We set out to find which strain along [100] under uniaxial stress gives Sr3HfTiO7 (I4mm) a volume per atom of 13.54 Å³, within 0.02 Å³, by calculating with PET-OMAD-S in UPET. The choice is limited, as the calculations can be carried out only at -2.4, -1.2, 0, +1.2 and +2.4 %.

A first calculation at 0 % comes out at 13.63 Å³. So far the value is too high. Since stretching a crystal usually gives it more volume, the next setting to try is -2.4 %, which gives 13.45 Å³.

Drawing a straight line through the two most recent results puts the target near -1.2 %. We run at -1.2 %, the closest setting on offer, and get 13.53 Å³. That is within the tolerance, so the search stops here.